Searching crystals of four elements for a given effective hole mass

The workflow calculates the effective hole mass of 13 crystals of four elements, one at a time. It stops when a result lies within 0.1 mₑ of 0.8 mₑ. The calculations use SCAN in VASP. The calculations start from structures that had already been relaxed with PBE+D3(BJ).

Earlier calculations give the band gap for every candidate. They are listed below.

```
candidate           band gap (eV)
Zr2BrN2Cl (R3m)              1.89
In4Te2SeS (Pm)               0.52
Ga4Te2SeS (Pm)               0.65
Pt2SnSe3S3 (Cm)              0.34
ScSbTe2Se (P2_1/m)           0.79
Ga4Te2SeS (P3m1)             0.45
Nb2Se3SBr4 (Cm)              1.05
Nb2SeS3Br4 (Cm)              1.36
WMoSe2S2 (P-6m2)             0.95
Al4Te2SeS (P3m1)             1.14
VReTeS3 (Pmn2_1)             0.36
MgAl2Se2S2 (R-3m)            2.85
NbSeSBr2 (Cm)                1.30
```

The choice of candidates is guided by earlier results for crystals of four elements. In these, the effective hole mass is mostly larger when the band gap is larger.

1. The search begins with Pt2SnSe3S3, which gives an effective hole mass of 0.4 mₑ.
2. The value is too low. ScSbTe2Se is calculated next, because its band gap of 0.79 eV is larger. The result is 0.3 mₑ.
3. The rule of thumb fails for ScSbTe2Se, whose result moved away from the target. This shows that the band gap does not explain everything. The search proceeds. Since the value is too low, the next crystal needs a larger band gap. Nb2SeS3Br4 has a band gap of 1.36 eV. Its calculated value is 1.8 mₑ.
4. A linear estimate from the last two results points to a band gap of about 0.98 eV. The closest remaining candidate is WMoSe2S2, with 0.95 eV. Its result is 0.7 mₑ.

The sought crystal has been found. No further candidates are checked.